This search goes through 11 crystals that contain zinc, calculating one formation energy at a time with r2SCAN in GPAW, until one comes within 0.03 eV/atom of -0.63 eV/atom.

For every candidate, the mean atomic mass is already known. It is given in the following table.

```
candidate	mean atomic mass (u)
ZnBeGaCuS4 (I-4)	42
TiZnTl2S4 (C2/m)	81
Zn5Te4Se (Cm)	92
Mg2Zn3Cd2HgTe8 (Cm)	106
Zn5Cd3S8 (P3m1)	58
Zn2Cd2TeS3 (Pmmm)	72
Li6ZnS4 (P6_3mc)	21
Zn2TeS (Cm)	73
ZnHgSb (P4/nmm)	129
Mg3ZnS4 (P3m1)	33
Zn2Cd3HgS6 (Cm)	72
```

For crystals that contain zinc, a higher mean atomic mass has mostly gone together with a higher formation energy in earlier results, and this helps us decide which candidate to try.

The search starts with Zn5Cd3S8, which gives -0.90 eV/atom. Since the result is below the target, we look for a higher mean atomic mass. TiZnTl2S4, at 81 u, gives -0.92 eV/atom. With TiZnTl2S4, the value moved away from the target. The rule of thumb does not hold here, which means the mean atomic mass is not all that counts. We continue. Since the result is below the target, we look for a higher mean atomic mass. Mg2Zn3Cd2HgTe8, at 106 u, gives -0.63 eV/atom. Since this is close enough to -0.63 eV/atom, we have found the crystal and stop here after three runs.